**How the pressure changes the product of resistivity and mean free path of Ag (fcc)**

Here is our question. At which pressure does the product of resistivity and mean free path of Ag (fcc) reach 8.429 ×10⁻¹⁶ Ω m², within 0.020 ×10⁻¹⁶ Ω m²? We answer it with PBE calculations in Quantum ESPRESSO 7.5. Keep in mind that only a few settings are available. They are 0, 2.5, 5 and 7.5 GPa.

At 0 GPa, the first calculation yields 8.682 ×10⁻¹⁶ Ω m². The first run sat at one end of the range of settings, and its result came out too high. That leaves settings on one side only. The next run, at 2.5 GPa, gives 8.548 ×10⁻¹⁶ Ω m². Draw a straight line through the last two runs. It reaches the target at about 4.7 GPa. The nearest available setting is 5 GPa, which gives 8.430 ×10⁻¹⁶ Ω m². This value lies within the tolerance. The search ends after three runs.

Let us gather all the runs in one place. The table below shows them in the order they were made.

| pressure (GPa) | resistivity × mean free path (×10⁻¹⁶ Ω m²) |
|---|---|
| 0 | 8.682 |
| 2.5 | 8.548 |
| 5 | 8.430 |